Selection by electron affinity from films with (100) faces

I ask which of 16 films with (100) faces has an electron affinity of 4.14 eV, within 0.10 eV, and calculate the electron affinity for one candidate at a time with PBEsol in GPAW.

Earlier calculations give the following values of band gap for the candidates.

```
candidate        crystal structure             film  band gap (eV)
Pb5Te2Se3(100)                C2/m            6.4 Å            0.8
Al2GaAs3(100)                I-4m2           10.0 Å            0.7
Ge5C(100)                    I-4m2  5.6 Å, H-capped            0.2
Si3Ge2C(100)                 I-4m2  7.3 Å, H-capped            0.4
HfO2(100)                 P4_2/nmc           10.7 Å            3.7
Zn5SeS4(100)                  Imm2            5.7 Å            2.2
Zn3TeSeS(100)                 Imm2            4.0 Å            1.9
In3As2P(100)                 I-4m2            8.5 Å            0.9
AlInBAs3(100)                 Imm2            3.8 Å            0.6
Al5AsP4(100)                  Imm2            5.8 Å            0.3
ZnCd2Te3(100)                I-4m2            9.0 Å            1.5
MgSiN2(100)                 Pna2_1           10.6 Å            2.2
Zn2HgTe2Se(100)               Imm2            6.4 Å            1.3
Ag2Se(100)                    Cmcm            9.2 Å            1.3
MgPbO2(100)                 P4/nmm            4.0 Å            1.9
SnO2(100)                   rutile            7.2 Å            1.7
```

For films with (100) faces, earlier results show that a smaller electron affinity mostly comes with a larger band gap. This guides my choice among the candidates. The first candidate is Al5AsP4(100), and its electron affinity comes out as 5.23 eV. Too high. I therefore pick Zn2HgTe2Se(100), whose band gap is larger at 1.3 eV, and obtain 3.94 eV. Since the result lies below the target, I choose a candidate with a smaller band gap. It is In3As2P(100) (0.9 eV), and the result is 4.05 eV. This crystal meets the target of 4.14 eV, so the search ends here.